## Searching crystals that contain gold for a target maximum zone-centre phonon frequency without LO shift

Among 11 crystals that contain gold, we seek one whose maximum zone-centre phonon frequency without LO shift is 180 cm⁻¹, within 3 cm⁻¹. Calculations with PBEsol in the unnamed code check the candidates one at a time.

The volume per atom of every candidate is already known from earlier calculations. Here they are.

```json
[
  {"candidate": "CuAuPd2Sn (P3m1)", "volume per atom (Å³)": 17.488},
  {"candidate": "NiAuPdSn (P3m1)", "volume per atom (Å³)": 17.702},
  {"candidate": "GaAuPd2Sn (P3m1)", "volume per atom (Å³)": 18.054},
  {"candidate": "InAuPd2Sn (P3m1)", "volume per atom (Å³)": 18.925},
  {"candidate": "InCoAu2Sn2 (Immm)", "volume per atom (Å³)": 19.238},
  {"candidate": "NiAuO2 (R-3m)", "volume per atom (Å³)": 11.152},
  {"candidate": "AgAu (P4/mmm)", "volume per atom (Å³)": 16.782},
  {"candidate": "Zn6Ni5Au (Pmmm)", "volume per atom (Å³)": 12.116},
  {"candidate": "AgAu2Sn3 (R-3c)", "volume per atom (Å³)": 22.513},
  {"candidate": "Ta8Au (I4/mmm)", "volume per atom (Å³)": 17.541},
  {"candidate": "ScZn2Au (Heusler)", "volume per atom (Å³)": 15.747}
]
```

For crystals that contain gold, earlier results point one way. When the volume per atom is larger, the maximum zone-centre phonon frequency without LO shift is mostly lower. That helps decide which candidate to try.

We start with NiAuO2. The result is 570 cm⁻¹. That is too high. So the next crystal should have a larger volume per atom. We pick InCoAu2Sn2, with 19.238 Å³. It gives 200 cm⁻¹. To bring the value down, we need a larger volume per atom. AgAu2Sn3 has 22.513 Å³ and gives 182 cm⁻¹. So the search has found its crystal. It took three runs.